The task is to find, among 11 crystals that contain palladium, one whose Young's modulus is 160.3 GPa, within 4.0 GPa. Candidates are calculated one after another with MACE-MPA-0 in MACE.

The table below lists the volume per atom for each candidate, taken from earlier calculations.

```
candidate          volume per atom (Å³)
Ni6Pd (R-3)                       11.62
Ni3Pd2PtSi3 (Pm)                  13.11
Fe4NiPd3B8 (Cm)                    8.93
LaNi4Pd (Cmmm)                    15.37
MnFePdPt (P4mm)                   14.73
PdPt (P4/mmm)                     15.44
Ni3PdSi4 (Amm2)                   12.17
In4AuPdSb4 (C222)                 25.86
Al2Pd9Ge (P4/mmm)                 15.13
Co2NiPd (Cmmm)                    12.24
MnCo4Pd2Pt (Pmmm)                 13.16
```

We choose candidates with one rule in mind: in earlier results for crystals that contain palladium, those with a larger volume per atom mostly had a lower Young's modulus.

For MnFePdPt, the first crystal calculated, the Young's modulus is 188.1 GPa. The value is above the target. A larger volume per atom is therefore sought, and PdPt (15.44 Å³) is calculated next, giving 162.2 GPa. The value is within the tolerance, so the search ends with this crystal after two runs.